## Search over biaxial strain in the (001) plane for the volume per atom of KIn2SbC (P4mm)

Target: a volume per atom of 30.1 Å³ for KIn2SbC (P4mm), within 0.1 Å³. Setting varied: biaxial strain in the (001) plane. Method: PBE in Quantum ESPRESSO 7.5. The data set covers -1.5, 0, +1.5 and +3 % and no other settings.

We start at 0 %. This gives 29.3 Å³. The value so far is too low. Since stretching a crystal usually gives it more volume, the next run uses +3 %. It gives 30.0 Å³. That is within the tolerance. In total the search took two runs.